The target was an electron affinity of 3.80 eV, within 0.08 eV, among 12 films with (100) faces. Each candidate was calculated separately with PBEsol in GPAW 26.7.0.

Before the search, the band gap of each candidate was known from earlier calculations. The values were these.

```
candidate	crystal structure	film	band gap (eV)
Cd5SeS4(100)	Imm2	4.2 Å	2.023
ZrO2(100)	P4_2/nmc	7.2 Å	3.459
BaBiBrO2(100)	I4mm	6.1 Å	1.578
Pb4TeSe2S(100)	I4/mmm	15.4 Å	0.348
InAlN2(100)	Pna2_1	8.6 Å	1.056
Si2GeC(100)	Pmn2_1	8.1 Å	0.217
Mg5ZnO6(100)	C2/m	6.3 Å	3.042
Al2O3(100)	C2/m	5.8 Å	4.219
AlIn2Sb3(100)	I-4m2	4.5 Å	1.054
Cu2GeSe3(100)	Imm2	4.0 Å	0.555
BaHfTe3(100)	Pnma	4.0 Å	0.279
Ge5Sn(100)	I-4m2	4.1 Å, H-capped	1.307
```

In earlier results for films with (100) faces, those with a larger band gap had mostly shown a smaller electron affinity. The candidates were selected on this basis.

The first candidate was Si2GeC(100), with an electron affinity of 4.66 eV.

Since the value was above the target, the search moved to a larger band gap with BaBiBrO2(100), at 1.578 eV, which gave 3.15 eV.

A linear estimate from the last two results placed the target near a band gap of 0.992 eV. The closest remaining candidate was AlIn2Sb3(100), at 1.054 eV, which gave 3.83 eV.

The result matched the target of 3.80 eV within the tolerance, so this crystal was the one sought.